We want to find the biaxial strain in the (100) plane at which the minimum direct gap of Cs2GeSnBr6 (P4/m) comes to 0.304 eV, to within 0.005 eV, using PBEsol calculations in VASP. The setup allows runs at 0, +0.8, +1.6 and +2.4 % only, and nothing in between.

The first run, at +1.6 %, gives 0.271 eV. The value is below the target. With only one point we cannot yet see the direction, so the next run was at +2.4 %, giving 0.303 eV. This result is inside the tolerance, so the search is complete.